Among 15 crystals of space group Pmm2, a crystal is sought whose density is 2.57 g/cm³ ± 0.20 g/cm³. Candidates are calculated one by one with PBE in VASP 6.6.1. Values of mean atomic mass, already known for all candidates, are as follows.

| candidate | mean atomic mass (u) |
|---|---|
| CaZr2PbO6 | 52.57 |
| Cd3Ag3Sn2 | 112.28 |
| GaIn2Au3Sb2 | 141.72 |
| Ti2NbAl3Co2 | 48.43 |
| Al2In2Sb2AsP | 79.13 |
| AlIn3Sb2P2 | 84.61 |
| Cu2ZnSnSe4 | 78.38 |
| Ca2Li2AsP | 33.32 |
| Sr2ZrHfO6 | 54.09 |
| NiCu2Ir | 94.50 |
| TaNb3C2N2 | 63.96 |
| ScGe2Bi3Te4Se4 | 117.39 |
| Li3Al2Pd3 | 49.26 |
| GeSn2C | 80.52 |
| Si3Ge2SnC2 | 46.53 |

For crystals of space group Pmm2, earlier results indicate that the density is mostly higher where the mean atomic mass is higher. The search uses this as a guide.

Starting with CaZr2PbO6, the calculated density is 5.91 g/cm³. Since the value lies above the target, Si3Ge2SnC2 is chosen for its lower mean atomic mass of 46.53 u. It yields 4.58 g/cm³. The result exceeds the target. The next candidate has a lower mean atomic mass: Ca2Li2AsP (33.32 u), giving 2.65 g/cm³. The tolerance is met, and this crystal is the one looked for. The search took three runs.